Dependence of the volume per atom of ZrTiPb2O6 (P4/mmm) on pressure

Calculations with r2SCAN in VASP 6.6.1 are used to identify the pressure that brings the volume per atom of ZrTiPb2O6 (P4/mmm) to 13.27 Å³, within 0.04 Å³. For this purpose, computations are limited to the values 0, 3, 6, 9 and 12 GPa.

The starting point is 9 GPa, which gives 12.77 Å³.

It is known that pressure lowers the volume per atom. As the value at this stage is too low, the search proceeds to 6 GPa, which gives 12.95 Å³.

According to a linear estimate from the last two runs, the target lies at about 0.7 GPa. The calculation is carried out at 0 GPa, the nearest available setting, and produces 13.37 Å³.

The target is enclosed by the values obtained at 0 GPa and 6 GPa. A run at 3 GPa, situated between the two, produces 13.15 Å³.

The target of 13.27 Å³ is bracketed by the results for 0 GPa and 3 GPa, which are neighbours among the available settings, and neither is within the tolerance. The setting 0 GPa comes nearest, with 13.37 Å³, and a straight-line interpolation suggests that the target corresponds to about 1.4 GPa.